Setting the formation energy of Ga4Sb3P (Amm2) by varying the share of Ga replaced by Al

The question is this. At which share of Ga replaced by Al does the formation energy of Ga4Sb3P (Amm2) reach −0.1475 eV/atom, within 0.0020 eV/atom? Calculations with PBEsol in Quantum ESPRESSO will answer it. Runs are possible at 0, 25, 50, 75 and 100 %, and at no other setting.

The first setting is 0 %. It gives −0.1376 eV/atom. The value from the first run is too high. That run used the outermost setting, so nothing lies further in that direction. We therefore turn to 50 %, and obtain −0.1540 eV/atom. The last two runs define a straight line. It meets the target at roughly 30 %. The closest setting available is 25 %, with a result of −0.1469 eV/atom. The run at 25 % gives −0.1469 eV/atom, which meets the target of −0.1475 eV/atom. This required three runs.

The following table summarises the runs. The order is that in which they were carried out.

<table>
<tr><th>share replaced (%)</th><th>formation energy (eV/atom)</th></tr>
<tr><td>0</td><td>−0.1376</td></tr>
<tr><td>50</td><td>−0.1540</td></tr>
<tr><td>25</td><td>−0.1469</td></tr>
</table>